Among 9 crystals of three elements, I looked for a mean nearest-neighbour distance of 2.41 Å to within 0.02 Å, calculating one candidate at a time with r2SCAN+rVV10 in VASP. The table gives the mean atomic mass of each candidate, which I knew beforehand:

```
candidate              mean atomic mass (u)
LiZnAs (half-Heusler)                 49.08
WMo3S8 (P-6m2)                        60.68
Hf4SeS7 (P3m1)                        84.78
Al2PN (P3m1)                          24.74
W2Te3Se (P3m1)                       138.24
B2PN (Cmm2)                           16.65
GaTlSe2 (I4/mcm)                     108.01
TiMo2S6 (P-31m)                       48.01
BiFeO3 (R3c)                          62.56
```

Earlier results offer a useful hint for crystals of three elements. Those with a higher mean atomic mass mostly also have a larger mean nearest-neighbour distance, so I chose with that in mind. First up is LiZnAs, with a mean nearest-neighbour distance of 2.55 Å. That is too high, so next comes a crystal with a lower mean atomic mass: Al2PN, with 24.74 u. It gives 2.04 Å. A linear estimate points to a mean atomic mass of roughly 42.40 u. Among the remaining crystals, TiMo2S6 is closest at 48.01 u, and its result is 2.41 Å. So this is the crystal the search was meant to find.